The strain normal to the plane of MoGe2 (I4/mmm) is to be brought to −0.222 %, within 0.050 %. The required biaxial strain in the (001) plane is found by runs with PBEsol, done in VASP 6.6.1. No settings other than -1, -0.5, +0.5 and +1 % can be used for the runs.

The starting point is −0.5 %. There, 0.248 % is found. +1 % is chosen next. The reason is that the current value is too high and a crystal that is stretched in a plane usually gets thinner across it. The run at +1 % gives −0.461 %. From a linear estimate, the target is expected near +0.49 %. So +0.5 % is used, as the closest setting. The result is −0.233 %. This is within the tolerance, and the search ends.